## Finding the biaxial strain in the (001) plane that gives Sr3HfTi2O9 (P4/mmm) a chosen density

For Sr3HfTi2O9 (P4/mmm), the density is to be brought to 5.903 g/cm³ within 0.010 g/cm³ by choosing the biaxial strain in the (001) plane. Runs use PBE in Quantum ESPRESSO. Calculations are limited to -1, 0, +1 and +2 %.

Starting at +2 %, the value comes out at 5.648 g/cm³. The value so far is too low. Since stretching a crystal usually lowers its density, the next setting is 0 %, on the side this points to. It gives 5.819 g/cm³. A straight line through the two latest points meets the target at roughly -1.0 %. Next is -1 %, the nearest available, giving 5.904 g/cm³. This lies close enough to the target of 5.903 g/cm³, and the search stops after three runs.

Table of runs, in order of calculation.

```
strain (%)  density (g/cm³)
2                     5.648
0                     5.819
-1                    5.904
```